We look for the pressure at which WTeS (P-6m2) has a density of 10.12 g/cm³, within 0.04 g/cm³. The runs use LDA in VASP 6.6.1. Only the following settings are available for calculation: 0, 1.5, 3 and 6 GPa.

The search begins at 0 GPa, where the value is 9.31 g/cm³. The last result is too low, and pressure raises the density. Accordingly, 1.5 GPa is tried next. It yields 9.58 g/cm³. The step was in the right direction but too small. At 6 GPa, further along, the value is 10.14 g/cm³. This meets the target 10.12 g/cm³ within the tolerance. The search ends, having taken three runs. An exact value of 10.12 g/cm³ corresponds, by interpolation, to about 5.84 GPa.

The table below collects every run described so far, in the sequence in which they were performed.

```
pressure (GPa)  density (g/cm³)
0                          9.31
1.5                        9.58
6                         10.14
```